Setting the mean nearest-neighbour distance of Ga6In2Te3Se5 (P3m1) by means of pressure

The mean nearest-neighbour distance of Ga6In2Te3Se5 (P3m1) depends on the pressure. The aim is a value of 2.5626 Å, within 0.0010 Å. The runs use vdW-DF-cx in SIESTA 5.4.2. Calculations are available only at 0, 0.5, 1 and 2 GPa.

At 0 GPa, the first run gives 2.5698 Å. A result that is too high calls for a change of setting. The change is chosen because pressure usually brings the atoms closer together. 1 GPa is taken next. It yields 2.5559 Å. A straight line through the last two runs reaches the target at about 0.52 GPa. The nearest available setting is 0.5 GPa. It gives 2.5633 Å. The result matches the target of 2.5626 Å within the tolerance. No further run is needed.

The following table repeats the runs from the text. Their order matches the order in which they were made.

| pressure (GPa) | mean nearest-neighbour distance (Å) |
|---|---|
| 0 | 2.5698 |
| 1 | 2.5559 |
| 0.5 | 2.5633 |